We want to find the biaxial strain in the (10-10) plane at which the Fermi velocity of PtPb (NiAs type) comes to 7.419 ×10⁵ m/s, to within 0.010 ×10⁵ m/s, and use PBE calculations in VASP for this purpose. The calculations can only be run at the following settings: -1, -0.5, 0, +0.5 and +1 %.

A first calculation at 0 % yields 7.503 ×10⁵ m/s. Too high, then. To learn which way to go, a second run is made at +1 %, and it gives 7.346 ×10⁵ m/s. A linear estimate based on the last two runs places the target at roughly +0.54 %. At +0.5 %, the closest setting we can use, the result is 7.424 ×10⁵ m/s. Since this lies within the tolerance, no further runs are needed. In total the search took three runs.